# Finding the crystal among crystals of space group I-4 with the wanted mean nearest-neighbour distance

The aim here is to find, among 10 crystals of space group I-4, one with a mean nearest-neighbour distance of 2.32 Å to within 0.03 Å. Each candidate gets its own r2SCAN calculation in the unnamed code, one after the other.

Here is the mean atomic mass of each candidate, which we already know:

```
candidate,mean atomic mass (u)
Al5Sb4As,69.7
CsP4F13,28.0
Zr2GeSnO8,41.8
GaInCu2S4,55.0
CuAgHgSiTe4,113.8
AlAgSiTe4,96.2
InPS4,45.7
AlIn2SbN4,54.3
MgAlGaSe4,62.4
LiAgB2Te4,80.9
```

Earlier results for crystals of space group I-4 show that those with a higher mean atomic mass mostly have a larger mean nearest-neighbour distance. We use this to guide the choice.

First up is LiAgB2Te4, with a mean nearest-neighbour distance of 2.41 Å.

Too high. Going to a lower mean atomic mass, we tried MgAlGaSe4 (62.4 u) and got 2.43 Å.

For MgAlGaSe4 the result moved away from the target, which shows that the mean atomic mass alone does not settle it. The search continues. To bring the value down to the target, we chose a crystal with a lower mean atomic mass, namely AlIn2SbN4 at 54.3 u. The result is 2.03 Å.

A linear estimate from the last two results points to a mean atomic mass near 60.2 u. The nearest remaining candidate is GaInCu2S4 (55.0 u), which gives 2.32 Å.

That matches the target of 2.32 Å, so this crystal is our answer and the search is done.